We want to find the pressure at which CoCu (Cmmm) has a lattice parameter b of 4.033 Å, within 0.007 Å. The runs are done with MACE-MPA-0 in MACE. Keep in mind that calculations are available only at 0, 5, 10 and 20 GPa, so the answer has to be one of these settings.

The calculation at 0 GPa comes out at 4.105 Å. So far the result is too high. Recall that pressure usually shortens the lattice parameters. Following that, we try 5 GPa next and obtain 4.064 Å. The linear estimate through the last two runs is about 8.8 GPa. At 10 GPa, the nearest setting available, the result is 4.029 Å. That is within the tolerance, which ends the search after three runs.